# Biaxial strain in the (110) plane as a handle on the volume per atom of Li2Se (antifluorite)

We look for the biaxial strain in the (110) plane that gives Li2Se (antifluorite) a volume per atom of 18.192 Å³, within 0.020 Å³, using PBE calculations in VASP 6.6.1. You may choose from 0, +0.5, +1 and +1.5 %, and no other settings are possible.

The first run, at +1.5 %, gives 18.466 Å³. So far the result is too high, and it is known that stretching a crystal usually gives it more volume. The search therefore continues with +1 % and obtains 18.325 Å³. From a linear estimate based on the last two runs, the target lies near +0.53 %. The closest setting we can use is +0.5 %, giving 18.184 Å³. With this, the result is within the tolerance and we stop after three runs.

To summarise, the next table shows all of these runs in the order they were performed.

| strain (%) | volume per atom (Å³) |
|---|---|
| 1.5 | 18.466 |
| 1 | 18.325 |
| 0.5 | 18.184 |